For W3MoS8 (P-6m2), we look for the biaxial strain in the (0001) plane that gives a minimum direct gap of 0.93 eV within 0.02 eV, using GFN1-xTB calculations in tblite. We restrict the calculations to the settings -1.2, 0, +1.2 and +2.4 %, since the setup admits no others.

Starting at 0 %, we find 1.08 eV. Too high. A single run gives no direction, so we add a run at +1.2 %, which yields 0.94 eV. This lies within the tolerance, and the search ends after two runs.